### On the choice of shear strain between [010] and [100] that gives Al6CuRu2 (C2/m) a desired mean nearest-neighbour distance

Calculations with r2SCAN in VASP are used to determine the shear strain between [010] and [100] at which Al6CuRu2 (C2/m) attains a mean nearest-neighbour distance of 2.557 Å, to within 0.003 Å. Only the settings 0, +1.5, +3 and +4.5 % are open to calculation, which means that the value in question has to be located within this fixed set.

We begin at 0 %, where the calculation gives 2.574 Å. The search began at an end of the available settings, where the result proved too high. With every remaining option on the opposite side, the natural next step was +1.5 %, and it produced 2.563 Å. The last two runs, joined by a straight line, suggest that the target is reached at about +2.3 %. We therefore take +3 %, the nearest setting, and obtain 2.549 Å. No available setting gives a result within the tolerance. The target 2.557 Å falls between the results for the neighbouring settings +1.5 % and +3 %, yet both remain too far from it. Of these, +1.5 % comes closest, at 2.563 Å. Interpolating linearly between them, the target would be reached near +2.1 %.